The question is at which biaxial strain in the (100) plane the volume per atom of Co2PtSi6 (Immm) reaches 13.67 Å³, within 0.02 Å³. We answer it with PET-OMat-S calculations in UPET. We can only run the calculation at a fixed set of settings, namely -2.25, -1.5, -0.75 and 0 %.

The first run, at 0 %, gives 13.89 Å³.

The current value is too high. It is known that stretching a crystal usually gives it more volume. Following that, the next setting is −1.5 %, with a result of 13.67 Å³.

So the result falls within the tolerance, and the search is finished after two runs.